A shear modulus of 22 GPa, within 4 GPa, is the target for a search among 16 crystals that contain silicon. The calculations use rigid-ion Morse in LAMMPS 22 Jul 2025, one candidate after another.

The volume per atom of each candidate is known from earlier calculations and is listed below.

| candidate | structure | volume per atom (Å³) |
|---|---|---|
| Mg4SiGeO8 | P3m1 | 11.10 |
| Mg2TiSiO6 | R-3 | 9.91 |
| BaSiO3 | cubic perovskite | 11.34 |
| ZrSiGeSnO8 | Pmmm | 10.68 |
| TiSi2SnO8 | P-4m2 | 21.24 |
| SiO2 | P6_222 | 13.85 |
| TiZn4SiO8 | F-43m | 9.98 |
| SiGe3Sn4O16 | Immm | 10.50 |
| Zr6SiGeO16 | C2 | 11.16 |
| Zr2TiSi3O12 | P2 | 15.64 |
| MgZn3Si2Ge2O12 | P1 | 11.79 |
| SiGeSn2O8 | P2/m | 10.36 |
| SiGeSn2O8 | I-4m2 | 11.22 |
| TiSiO4 | Pmc2_1 | 19.03 |
| Li2SiO3 | Cmc2_1 | 10.02 |
| SiGe2SnO8 | P-1 | 9.73 |

For crystals that contain silicon, earlier results link a larger volume per atom to a lower shear modulus in most cases. The choice of the next candidate follows this trend. The search starts with SiGeSn2O8 (P2/m), which gives 129 GPa. Since the value lies above the target, TiSiO4 is chosen next for its larger volume per atom of 19.03 Å³. It yields 30 GPa. To lower the result, a crystal with a larger volume per atom is taken: TiSi2SnO8 (21.24 Å³). Its result is 26 GPa. Its result meets the target of 22 GPa within the tolerance, and the search among the crystals ends.